### Searching crystals that contain calcium for a wanted Fermi velocity

The task is to find a crystal among 11 crystals that contain calcium whose Fermi velocity is 4.926 ×10⁵ m/s. A deviation of 0.200 ×10⁵ m/s is allowed. We calculate one candidate after another with LDA in FLEUR. These calculations start from structures relaxed with PBEsol.

The mean atomic mass is already known for each candidate. The table lists it.

```
candidate     structure  mean atomic mass (u)
SrCa          CsCl type                 63.85
CaZn2Ag         Heusler                 69.68
Ca2N               R-3m                 31.39
CaHg          CsCl type                120.33
SrCa               Pmma                 63.85
CaHgBi     half-Heusler                149.88
CaTlBi     half-Heusler                151.15
CaTl3        Cu3Au type                163.30
CaCd          CsCl type                 76.24
SrCa               R-3m                 63.85
CaCd               R-3m                 76.24
```

For crystals that contain calcium, earlier results link two properties. A higher mean atomic mass mostly comes with a higher Fermi velocity. We pick candidates with this in mind.

First comes CaTl3. The calculated Fermi velocity is 8.839 ×10⁵ m/s.

Too high. We move to a lower mean atomic mass and choose CaCd (R-3m) (76.24 u). The result is 4.993 ×10⁵ m/s.

The value agrees with 4.926 ×10⁵ m/s within the tolerance. So this crystal is the one we wanted.